## Matching a target ionisation energy within a set of films that contain cadmium

Which of 10 films that contain cadmium has an ionisation energy of 5.92 eV, within 0.09 eV? We calculate the ionisation energy with PBE+D3(BJ) in CP2K, one candidate at a time.

Earlier calculations give the mean nearest-neighbour distance of each candidate:

```json
[
  {"candidate": "ZnCdTe2(110)", "crystal structure": "I-42d", "film": "4.5 Å", "mean nearest-neighbour distance (Å)": 2.656},
  {"candidate": "SrCd2Sb2(11-20)", "crystal structure": "–", "film": "9 Å, Sb at the surface", "mean nearest-neighbour distance (Å)": 2.958},
  {"candidate": "CdSe(10-10)", "crystal structure": "wurtzite", "film": "3.7 Å", "mean nearest-neighbour distance (Å)": 2.613},
  {"candidate": "SrCd2SbP(11-20)", "crystal structure": "–", "film": "9 Å, P at the surface", "mean nearest-neighbour distance (Å)": 2.786},
  {"candidate": "CaCdAsBr(11-20)", "crystal structure": "P-6m2", "film": "7.2 Å", "mean nearest-neighbour distance (Å)": 2.743},
  {"candidate": "CaCd2P2(11-20)", "crystal structure": "P-3m1", "film": "8.6 Å", "mean nearest-neighbour distance (Å)": 2.673},
  {"candidate": "CdS(10-10)", "crystal structure": "wurtzite", "film": "7.1 Å", "mean nearest-neighbour distance (Å)": 2.487},
  {"candidate": "SrCd2SbAs(11-20)", "crystal structure": "–", "film": "9 Å, As at the surface", "mean nearest-neighbour distance (Å)": 2.853},
  {"candidate": "CdSiAs2(11-20)", "crystal structure": "R3m", "film": "8.2 Å", "mean nearest-neighbour distance (Å)": 2.401},
  {"candidate": "ZnCdSeS(11-20)", "crystal structure": "R3m", "film": "8.1 Å", "mean nearest-neighbour distance (Å)": 2.388}
]
```

Among films that contain cadmium, earlier results link mean nearest-neighbour distance and ionisation energy: those with a larger mean nearest-neighbour distance mostly have a lower ionisation energy. This helps us pick.

The first candidate is CaCdAsBr(11-20). Its ionisation energy comes out at 4.46 eV. This is too low. So the next crystal should have a smaller mean nearest-neighbour distance. We take CdSiAs2(11-20), with mean nearest-neighbour distance 2.401 Å. It gives 4.73 eV. Too low. We move to a smaller mean nearest-neighbour distance and pick ZnCdSeS(11-20), whose mean nearest-neighbour distance is 2.388 Å. This gives 5.89 eV. The result is within the tolerance of the target. We have found the crystal.